This part of the work searches over share of Cs replaced by Rb for Cs2IBr (P4/mmm) until its density matches 4.41 g/cm³ to within 0.02 g/cm³, using PBEsol calculations in VASP. For now, the set of settings we can run is limited to 0, 25, 50, 75 and 100 %.

The first run, at 25 %, gives 4.54 g/cm³. Too high so far. To see which way the value moves, we ran a second point at 0 % and got 4.66 g/cm³.

A linear estimate from the last two runs points to about 52 %. The nearest available setting is 50 %, and it gives 4.41 g/cm³. That is within the tolerance, so the search ends here after three runs.